Sought is the pressure that brings the density of TiNiSi4 (Amm2) to 4.899 g/cm³, to within 0.010 g/cm³, as calculated with MACE-MPA-0 in MACE 0.3.16. Only the following settings are available: 0, 2.5, 5 and 7.5 GPa.

Starting at 0 GPa, the result is 4.642 g/cm³. The value so far is too low. Since pressure raises the density, the next setting is 2.5 GPa, which gives 4.734 g/cm³.

By a linear estimate from the last two runs, the target lies near 7.0 GPa. The closest setting available, 7.5 GPa, gives 4.894 g/cm³. Since this lies within the tolerance of the target value, no further runs are needed.